Worked exercise: from a list of 9 crystals that contain zirconium, identify one with an effective hole mass of 1.998 mₑ, give or take 0.060 mₑ. The calculations use PBE in GPAW 26.7.0 and are done one by one. The table below gives the band gap of each candidate, taken from earlier calculations.

| candidate | structure | band gap (eV) |
|---|---|---|
| Zr3Hf3Ge2O16 | C2 | 4.2 |
| Ba3Zr2HfO9 | P-3m1 | 3.3 |
| ZrHf2O6 | P-3m1 | 3.5 |
| Zr2PdPtSiGe | Pmm2 | 0.8 |
| MgZrB2O6 | R-3 | 4.2 |
| NaScZr2O6 | Amm2 | 3.2 |
| ZrHfS4 | Pmmn | 0.8 |
| Ba3Zr2SnO9 | P-3m1 | 3.9 |
| ZrHfGeSnO6 | R3m | 3.2 |

Previous results for crystals that contain zirconium suggest that a larger band gap generally accompanies a larger effective hole mass. The choice of candidate is guided by this.

The first candidate is Ba3Zr2HfO9, whose effective hole mass comes out at 1.225 mₑ. To bring the value up, we move to Zr3Hf3Ge2O16, whose band gap of 4.2 eV is larger. Its result is 1.991 mₑ. So this is the crystal we were seeking, and no further candidates need be examined.